Which of these 10 crystals of space group Immm has a band gap of 0.9 eV, to within 0.1 eV? We work through them one at a time with PBEsol in the unnamed plane-wave code.

The table below lists the mean atomic mass of each candidate, which is already known.

\begin{tabular}{lr}
\hline
candidate & mean atomic mass (u) \\
\hline
CsAuF4 & 67.65 \\
LiC & 9.48 \\
Rb2PtTe2 & 124.24 \\
Mg & 24.30 \\
Zn & 65.38 \\
NaF & 20.99 \\
LiLa2HO3 & 47.68 \\
Ca & 40.08 \\
Pb & 207.20 \\
CaC2 & 21.37 \\
\hline
\end{tabular}

Earlier results for crystals of space group Immm show that those with a higher mean atomic mass mostly have a smaller band gap. We use this to guide the choice among the candidates. Our first calculation is for NaF: 6.2 eV. Above target, so we go to Pb, whose mean atomic mass is higher at 207.20 u. Result: 0.0 eV. Since we fell short, we look for a lower mean atomic mass. Rb2PtTe2, at 124.24 u, gives 0.9 eV. That is within the tolerance, so this is the crystal we were looking for.